Search over thickness of a film with (10-10) faces for a wanted ionisation energy of AlN (P6_3/mmc)

The question addressed is which thickness of a film with (10-10) faces gives AlN (P6_3/mmc) an ionisation energy of 5.011 eV to within 0.020 eV. The answer comes from a series of PBE calculations in GPAW 26.7.0. Runs are possible only at the following settings: 5.7, 8.6, 11.5 and 14.3 Å.

The first run, at 11.5 Å, gives 4.639 eV. This is too low, and a single run does not show which way the setting should move, so a second run follows at 8.6 Å. It gives 4.755 eV. The last step moved the value in the right direction but not far enough, so the next run goes further, to 5.7 Å, and gives 5.020 eV. Since the result falls inside the tolerance, the search is complete after three runs.